I want the mean nearest-neighbour distance of AlGaSe3 (C2/m) to come to 2.4295 Å, within 0.0009 Å, and I search for the pressure that achieves this with PET-MAD-S 1.6 calculations in UPET. You can choose among 0, 0.5, 1 and 2 GPa, since these are the settings at which runs can be done.

Starting at 0 GPa, I obtain 2.4338 Å. The value so far is too high. Since pressure usually brings the atoms closer together, I know which side to search on, and I try 0.5 GPa next. It gives 2.4291 Å. Close enough: the search finishes here, after two runs in total.